Our candidates are 14 crystals of space group Cmc2_1. The goal is a shear modulus of 61.6 GPa, within 5.0 GPa. Each calculation uses MACE-MPA-0 in MACE 0.3.16 and covers one crystal. From earlier calculations, each candidate has a known mean nearest-neighbour distance. The table collects them.

```
candidate  mean nearest-neighbour distance (Å)
TaNb2N5                                 2.0131
AlGaInN3                                1.9477
VMo2N3                                  2.1212
ZrHf3Si4                                2.5661
La2ZrTiO7                               2.0474
Sr2YInSe5                               2.8022
NiRu3                                   2.6171
Al3As2P                                 2.4141
Ba2PbAs2                                3.0553
MgZnCd2O4                               2.0522
Zn2CdTe3                                2.7187
Ba2MgAs2                                2.9566
Zn3TeO2                                 2.1336
LaTaTe4                                 2.8263
```

We can lean on earlier results for crystals of space group Cmc2_1. In those, crystals with a larger mean nearest-neighbour distance mostly had a lower shear modulus. The choice follows this trend.

First candidate: MgZnCd2O4. Its shear modulus is 28.0 GPa. The result is too low. We move to a smaller mean nearest-neighbour distance and take TaNb2N5 (2.0131 Å). It gives 63.3 GPa. It meets the target within the tolerance. We have found our crystal.